Screening films with (001) faces by ionisation energy

Candidates from a set of 8 films with (001) faces are calculated one at a time with r2SCAN in GPAW 26.7.0, until one shows an ionisation energy of 7.14 eV within 0.10 eV.

For each candidate, the band gap is known from earlier calculations and appears in the table below.

| candidate | crystal structure | film | band gap (eV) |
|---|---|---|---|
| HfO2(001) | P4_2/mnm | 9.6 Å | 4.53 |
| CaMoO4(001) | I4_1/a | 8.5 Å | 3.70 |
| SnSe(001) | rock salt | 15.0 Å | 0.22 |
| NaBF4(001) | Cmcm | 3.5 Å | 8.55 |
| CsI3(001) | Pnma | 10.5 Å | 2.16 |
| SrS(001) | rock salt | 17.9 Å | 2.94 |
| CdO(001) | rock salt | 11.8 Å | 0.19 |
| PbSe(001) | rock salt | 6.2 Å | 1.65 |

Earlier results for films with (001) faces show that those with a larger band gap mostly have a higher ionisation energy, and this trend guides the choice among the candidates.

For SrS(001), the first candidate, we obtain an ionisation energy of 4.77 eV.

The value falls short of the target, and we choose HfO2(001), whose band gap is larger at 4.53 eV. It gives 6.24 eV.

This is too low, so we turn to a crystal with a larger band gap: NaBF4(001), with 8.55 eV, gives 9.59 eV.

Search terminated without result. From the results so far and the search rule, the sought crystal should have a band gap between 4.53 eV and 8.55 eV. None of the untried candidates falls in this interval. Closest value obtained: 6.24 eV, for HfO2(001).